The target is a mean nearest-neighbour distance of 2.048 Å for Sm2TiAlO6 (P4/mmm). A deviation of up to 0.001 Å is acceptable. We change the pressure and calculate with PBE in VASP 6.6.1. Only the following settings can be chosen for a run: 0, 1.5, 3 and 4.5 GPa.

Our starting point is 0 GPa. There the calculation gives 2.059 Å.

The current value is too high. Here the physics helps, since pressure usually brings the atoms closer together. The next setting is therefore 3 GPa. It gives 2.048 Å.

The result is close enough to the target of 2.048 Å. We can stop the search now.